Using PBE+D3 in GPAW, the minimum direct gap of 8 crystals that contain magnesium is calculated one candidate at a time until one lies within 0.10 eV of 1.39 eV. All calculations start from structures relaxed with r2SCAN.

The known mean atomic mass of the candidates is as follows.

<table>
<tr><th>candidate</th><th>structure</th><th>mean atomic mass (u)</th></tr>
<tr><td>Mg2Si</td><td>antifluorite</td><td>25.6</td></tr>
<tr><td>CaMg2CdSe4</td><td>Cm</td><td>64.6</td></tr>
<tr><td>MgCd5S6</td><td>Cm</td><td>64.9</td></tr>
<tr><td>MgSiO3</td><td>R-3</td><td>20.1</td></tr>
<tr><td>MgTe</td><td>rock salt</td><td>76.0</td></tr>
<tr><td>MgZn2O3</td><td>Imm2</td><td>33.8</td></tr>
<tr><td>MgSnAs2</td><td>I-42d</td><td>73.2</td></tr>
<tr><td>Mg2SiGeO6</td><td>Cc</td><td>24.5</td></tr>
</table>

Earlier results for crystals that contain magnesium show that those with a higher mean atomic mass mostly have a smaller minimum direct gap. This trend guides the choice of candidates.

Starting with Mg2SiGeO6, the result is 3.91 eV. Above the target, the search moves to a higher mean atomic mass and takes CaMg2CdSe4 (64.6 u). This gives 1.95 eV. Being above the target, this calls for a higher mean atomic mass. MgSnAs2, at 73.2 u, gives 0.55 eV. A linear estimate from the last two results places the target near a mean atomic mass of 68.0 u. The closest remaining candidate is MgCd5S6, at 64.9 u, with 1.42 eV. This result lies within the tolerance, so this crystal is the one looked for.